The biaxial strain in the (100) plane that gives ScTaO4 (P2/c) a chosen band gap

Calculations with vdW-DF-cx, run in VASP, were used to find the biaxial strain in the (100) plane that brings the band gap of ScTaO4 (P2/c) to 4.080 eV, allowing a deviation of 0.007 eV. The crystal structures used here had been relaxed beforehand with PBEsol. Calculations for this entry are available only at -0.8, 0, +0.8 and +1.6 %.

The first run, at 0 %, gives 4.123 eV. The value lies above the target. With only one point it is unclear in which direction to move, so the next run is at -0.8 %. It gives 4.149 eV. Taking a straight line through the previous two runs, the target falls at about +1.32 %, and the closest setting that can be used, +1.6 %, produces 4.018 eV. A linear estimate from the last two results puts the target near +0.46 %, so the next run is at +0.8 %, the closest setting available, and gives 4.082 eV. This result lies within the tolerance, and the search ends.